The aim is to find the biaxial strain in the (0001) plane that brings the band gap of HfS2 (CdI2 type) to 0.992 eV, within 0.010 eV. We answer this with PBE+D3(BJ) in GPAW 26.7.0. The available settings are limited to -1.5, 0, +1.5 and +3 %.

A first run at 0 % gives a value of 0.833 eV.

Since one run alone does not reveal the direction and the value is too low, we try +1.5 % next and obtain 0.915 eV.

A linear estimate from the last two runs places the target near +2.9 %. We run the closest available setting, +3 %, and obtain 0.990 eV.

The search therefore ends after three runs, since the result falls within the tolerance.